To determine the share of As replaced by Sb at which Al2Ga4As3P3 (Cm) attains a formation energy of −0.3120 eV/atom, within 0.0100 eV/atom, a series of MACE-MPA-0 calculations was carried out in MACE 0.3.16. Only the settings 0, 33.3, 66.7 and 100 % can be examined, as the runs are restricted to these values.

The value obtained at 66.7 %, the starting point, is −0.3359 eV/atom. To learn how the value responds, a second run at 33.3 % follows the first, too low, result. It gives −0.3863 eV/atom. The previous step went the wrong way, so the setting was moved in the opposite direction, to 100 %, where the value is −0.2850 eV/atom. The search thus closes without a match. The results at 66.7 % and 100 % lie on either side of the target of −0.3120 eV/atom, with 66.7 % the nearer at −0.3359 eV/atom, but neither is within the tolerance. Joining the two results by a straight line puts the target at approximately 82 %.